Among 13 films that contain selenium, one with an ionisation energy of 5.940 eV, to within 0.070 eV, is sought. Each candidate is calculated in turn with r2SCAN in the unnamed plane-wave code. For each candidate, the mean nearest-neighbour distance is known from earlier calculations:

```
candidate,crystal structure,film,mean nearest-neighbour distance (Å)
CdHg2Te2Se(11-20),P3m1,9.2 Å,2.70
SnSeS(110),Imma,13.3 Å,2.58
SnPbSe2(11-20),R-3m,17.3 Å,2.81
GaInAg2Se4(100),I-4,12.0 Å,2.46
Cu2GeSe2S(100),Cmc2_1,5.8 Å,2.28
Be4CdSe2S3(11-20),R3m,7.2 Å,2.12
Mg2Cd3Te3Se2(010),Cm,8.9 Å,2.64
CdHgTeSe(11-20),P3m1,6.8 Å,2.66
In2CuAgTe2Se2(100),C2,12.2 Å,2.54
Zn4CdTe4Se(100),Imm2,8.6 Å,2.55
Zn3Hg2SeS4(11-20),R3m,5.9 Å,2.35
BaSe(110),rock salt,11.6 Å,3.23
Cd5TeSeS3(11-20),R3m,6.4 Å,2.54
```

Earlier data on films that contain selenium show that the ionisation energy is mostly lower where the mean nearest-neighbour distance is larger. This holds for films that contain selenium and directs the search.

First, BaSe(110) is calculated: 3.915 eV. The result falls short of the target. GaInAg2Se4(100), whose mean nearest-neighbour distance is smaller at 2.46 Å, follows and gives 5.890 eV. This crystal satisfies the target, and no further candidates are needed.